# Exercise: searching crystals that contain oxygen for a wanted electronic permittivity

Which crystal has an electronic permittivity of 3.7, within 0.1? There are 8 crystals that contain oxygen to choose from. We calculate the electronic permittivity for one at a time, with PBEsol+D3(BJ) in Quantum ESPRESSO 7.5. Before these calculations, the structures had been relaxed with PBEsol.

From earlier calculations, each candidate has a known minimum direct gap. The table gives them.

| candidate | structure | minimum direct gap (eV) |
|---|---|---|
| SiO2 | I4_1/amd | 6.768 |
| NaCu3O2 | R-3m | 1.314 |
| MgGa2O4 | spinel | 3.291 |
| SiO2 | rutile | 5.350 |
| SiO2 | fluorite | 1.914 |
| CdAl2O4 | spinel | 2.711 |
| SiO2 | P3_121 | 6.017 |
| SiO2 | P3_221 | 6.023 |

Among crystals that contain oxygen, a larger minimum direct gap mostly goes with a lower electronic permittivity. This is known from earlier results, and it guides our choice.

Start with SiO2 (rutile). Its electronic permittivity is 3.5.

We are too low. A crystal with a smaller minimum direct gap should help. MgGa2O4 has 3.291 eV and gives 3.7.

The search ends here, since this crystal is the one we looked for.